This section follows a search among 9 crystals of three elements for a formation energy of -0.5746 eV/atom, within 0.0500 eV/atom, in which the candidates are calculated one at a time with LDA in VASP. For each of the candidates, the mean nearest-neighbour distance has been determined in previous calculations. The values are as follows.

```
candidate          mean nearest-neighbour distance (Å)
Ta2Al3Co (R-3m)                                   2.56
TiNb2N3 (P-3m1)                                   2.15
AlAgSe2 (I-42d)                                   2.44
LiCo6P4 (P-6m2)                                   2.22
ZrGe2O6 (C222)                                    1.75
Mg3ZnTe4 (P-4m2)                                  2.71
Al3Sb2As (I-4m2)                                  2.56
InPd12Pb3 (Im-3m)                                 2.80
Ta4Al11Ni (C222)                                  2.63
```

Previous calculations on crystals of three elements indicate that the formation energy is mostly higher where the mean nearest-neighbour distance is larger. This relation, limited to crystals of three elements, is used to choose the next candidate.

Taking Al3Sb2As as the first candidate, we obtain a formation energy of -0.2200 eV/atom. This is too high, so a crystal with a smaller mean nearest-neighbour distance comes next: AlAgSe2, whose mean nearest-neighbour distance is 2.44 Å. It gives -0.5752 eV/atom. With this value inside the tolerance, the crystal in question has been found.